### Selecting a candidate by band gap from crystals that contain oxygen

Using VASP 6.6.1 with r2SCAN50, 10 crystals that contain oxygen are screened one at a time for a band gap of 5.0 eV, within 0.3 eV. All geometries come from an earlier relaxation with r2SCAN. For guidance, the table gives the already known mean atomic mass of every candidate.

| candidate | mean atomic mass (u) |
|---|---|
| Sr2LuFeO6 (Fm-3m) | 50.20 |
| ZrGeO4 (I4_1/amd) | 37.98 |
| MgZn2O3 (P-3m1) | 33.84 |
| MgGeO3 (Cmcm) | 28.99 |
| Zr2SiGeO8 (I-4m2) | 34.26 |
| Cu2HgSiO4 (Pmn2_1) | 52.47 |
| CaMoO4 (I4_1/a) | 33.34 |
| ZrSiO4 (I4_1/amd) | 30.55 |
| Bi2TeO6 (Cmce) | 71.28 |
| MgCd2O3 (P-3m1) | 49.52 |

Earlier results for crystals that contain oxygen show that those with a higher mean atomic mass mostly have a smaller band gap. This guides the choice of candidates.

1. MgZn2O3 was calculated first and gives 7.3 eV.
2. Next, Sr2LuFeO6, picked for its higher mean atomic mass of 50.20 u because the last value was too high. It returns 3.5 eV.
3. With the result too low, the search moves to MgCd2O3, whose mean atomic mass is 49.52 u, a lower value. It yields 5.2 eV.

Since this crystal fits, the search stops after three runs.